# Finding the pressure that gives AlSb (zinc blende) a chosen density

Here the task is to find the pressure that brings the density of AlSb (zinc blende) to 4.41 g/cm³, with a tolerance of 0.03 g/cm³. The runs are done with PBE in GPAW. For this question I work with the settings 0, 2, 4 and 8 GPa only, because those are the ones at which a run can be done.

To start, I take 0 GPa and get 4.11 g/cm³.

The current result is too low. I use the fact that pressure raises the density, so 4 GPa is the natural next step. It gives 4.40 g/cm³. That is within the tolerance, so I stop here.